# Dependence of the volume per atom of TaC (rock salt) on strain along [001] under uniaxial stress

Calculations with revPBE, performed in GPAW, are used to determine the strain along [001] under uniaxial stress at which TaC (rock salt) attains a volume per atom of 11.466 Å³, within 0.020 Å³. The setting can take only the values -1.5, 0, +1.5 and +3 %, and no others are available for calculation.

At 0 %, the first run yields 11.339 Å³. At this stage the result was too low. It is known that stretching a crystal usually gives it more volume. Accordingly, the search moved to +1.5 %, where the calculated value was 11.466 Å³. This result lies within the tolerance, and the search ended.